# Search among crystals of space group Fm-3m that contain tungsten for a set longitudinal speed of sound

Which of these 11 crystals of space group Fm-3m that contain tungsten has a longitudinal speed of sound of 5.316 km/s, within 0.080 km/s? We calculate the longitudinal speed of sound one candidate at a time, using PET-OMat-S in UPET.

Known mean atomic mass for all candidates:

```
candidate  mean atomic mass (u)
NbW7C8                     92.2
Ca2CoWO6                   41.9
Ir7W                      191.2
Co7W                       74.5
ZnWPb2O6                   76.0
CoWPb2O6                   75.3
Cu7W                       78.6
FeW3                      151.8
Ba2MnWO6                   60.9
Au7W                      195.3
WMoO6                      47.0
```

For crystals of space group Fm-3m that contain tungsten, earlier results show a trend: those with a higher mean atomic mass mostly have a lower longitudinal speed of sound. The search uses this. The first run is on WMoO6. It gives 8.096 km/s. Above target. Next candidate: FeW3, whose mean atomic mass is higher at 151.8 u. Result: 4.526 km/s. Too low. We choose Cu7W, with a lower mean atomic mass of 78.6 u. It gives 4.508 km/s. For Cu7W the result moved away from the target. The mean atomic mass is a rough guide only. We continue. Since the value is below the target, Ba2MnWO6 is chosen next for its lower mean atomic mass of 60.9 u. It yields 5.371 km/s. The target was 5.316 km/s. This crystal meets it, so the search stops.